Here is how I searched 9 crystals of space group P-31m for a density of 16.28 g/cm³, within 0.50 g/cm³. The runs used PET-OMat-S in UPET 0.3.1, one candidate at a time.

The mean atomic mass is already known for every candidate. Here it is:

<table>
<tr><th>candidate</th><th>mean atomic mass (u)</th></tr>
<tr><td>V2N</td><td>38.63</td></tr>
<tr><td>CdSb2O6</td><td>50.21</td></tr>
<tr><td>Pd2Ir7</td><td>173.15</td></tr>
<tr><td>Al6Co2Ni</td><td>37.61</td></tr>
<tr><td>CaAs2O6</td><td>31.77</td></tr>
<tr><td>W2C</td><td>126.56</td></tr>
<tr><td>Ta2N</td><td>125.30</td></tr>
<tr><td>Zr10Sn7</td><td>102.54</td></tr>
<tr><td>Nb2N</td><td>66.61</td></tr>
</table>

I chose by mean atomic mass. In earlier results for crystals of space group P-31m, crystals with a higher mean atomic mass mostly have a higher density. Zr10Sn7 came first, with a result of 7.45 g/cm³. That falls short. A crystal with a higher mean atomic mass should help, so I ran W2C, whose mean atomic mass is 126.56 u. It gave 16.58 g/cm³. That matches 16.28 g/cm³ within the tolerance. This is the one. It took two runs.